# Adjusting strain along [111] under uniaxial stress to reach a given transverse strain in CdTe (zinc blende)

The strain along [111] under uniaxial stress that brings the transverse strain of CdTe (zinc blende) to -0.126 % ± 0.030 % is sought, using PBE in the unnamed code. The answer must come from runs at -1, -0.5, +0.5 and +1 %, since these are the only settings that can be computed.

The search begins at -0.5 %, with a result of 0.137 %. The current value is too high, and a crystal that is stretched in one direction usually shrinks across it. The search therefore moves to +1 %. The result there is -0.274 %. The last two runs, joined by a straight line, meet the target at roughly +0.46 %. The next run is at +0.5 %: -0.139 %. With this result inside the tolerance, the search ends. It took three runs.

The table below lists all runs described above, in the order in which they were made.

| strain (%) | transverse strain (%) |
|---|---|
| -0.5 | 0.137 |
| 1 | -0.274 |
| 0.5 | -0.139 |